## Finding the pressure at which HfNbO4 (P-4m2) reaches a target volume per atom

For HfNbO4 (P-4m2), we searched for the pressure yielding a volume per atom of 10.65 Å³ within 0.02 Å³, with each run calculated at the PBE level in VASP. Runs can be carried out only at 0, 1.5, 3 and 6 GPa, with no intermediate settings.

We began at 0 GPa, which yields 10.98 Å³. With the current value too high, the choice of the next setting follows from the fact that pressure lowers the volume per atom. Accordingly, 1.5 GPa is calculated next and yields 10.89 Å³.

A straight line through the last two runs reaches the target at about 5.5 GPa. The nearest available setting is 6 GPa, which gives 10.64 Å³. The value is within the tolerance, which ends the search.